For SnSeS (C2/m), I searched for the strain along [010] under uniaxial stress that gives a minimum direct gap of 2.08 eV, within 0.01 eV. The runs used PBEsol0 in PySCF 2.15.1. I took structures that had already been relaxed with PBE+D3(BJ). I can only run it at -2, -1, 0, +1 and +2 %.

The first run, at 0 %, gives 2.22 eV.

The value is above the target. With a single run the direction is unclear, so I tried +2 %. That gives 2.08 eV. That is within the tolerance, so the search stops here.